Search over share of Zn replaced by Cu for Zn4SiSn3P8 (C2): the mean nearest-neighbour distance should come to 2.324 Å within 0.003 Å. Calculations: r2SCAN, VASP 6.6.1. Only the settings 0, 25, 50, 75 and 100 % are open for runs.

The first run, at 75 %, gives 2.312 Å.

The value is below the target, and the direction is not yet known. Second run at 50 % gives 2.325 Å.

That is near enough to 2.324 Å, so the search ends after two runs.